Finding the pressure at which TiRuO3 (R3c) reaches a target mean nearest-neighbour distance

For TiRuO3 (R3c), the pressure is sought at which the mean nearest-neighbour distance comes to 1.9688 Å, with a tolerance of 0.0007 Å. Each run is a PW91 calculation in SIESTA 5.4.2. Calculations are available only at 0, 2.5, 5 and 7.5 GPa.

At 0 GPa, the starting point, the value is 1.9780 Å.

So far the value is too high. It is known that pressure usually brings the atoms closer together. The next run accordingly used 2.5 GPa and obtained 1.9732 Å.

A straight line through the last two runs reaches the target at about 4.8 GPa. The nearest available setting is 5 GPa, which gives 1.9684 Å.

This meets the target 1.9688 Å within the tolerance, and no further run is needed.